Problem: which of 16 crystals of space group I4/mmm has a maximum zone-centre phonon frequency without LO shift of 372.81 cm⁻¹, within 20.00 cm⁻¹? The maximum zone-centre phonon frequency without LO shift is calculated for one candidate at a time with PBEsol in SIESTA 5.4.2. The candidates, with their known mean atomic mass, are:

```
candidate  mean atomic mass (u)
BaCu2S2                    65.7
NaZn2Al2                   41.5
Ga4Ni                      67.5
Nb2Ru                      95.6
Tl4Bi3Sb                  195.8
Zn4Ni                      64.0
SrAg2Si2                   71.9
RbZn2Al2                   54.0
Zr2Pb3O7                   76.3
CaNi2Si2                   42.7
CaC2                       21.4
TaAl2Cu                    74.6
NbGe3                      77.7
CsZn2Al2                   63.5
KZn2Al2                    44.8
La2Hg                     159.5
```

To guide the choice, we use a trend from earlier results for crystals of space group I4/mmm: those with a higher mean atomic mass mostly have a lower maximum zone-centre phonon frequency without LO shift.

A first calculation on Tl4Bi3Sb returns 84.19 cm⁻¹. To bring the value up, the next candidate has a lower mean atomic mass: La2Hg (159.5 u). It returns 116.78 cm⁻¹. As the value falls short of the target, the next candidate should have a lower mean atomic mass. This is Nb2Ru, at 95.6 u, which gives 250.43 cm⁻¹. The last two results, joined by a straight line, point to a mean atomic mass of about 37.1 u. Nearest among those left is NaZn2Al2 (41.5 u), which yields 379.20 cm⁻¹. This is the crystal we were looking for, so the search ends.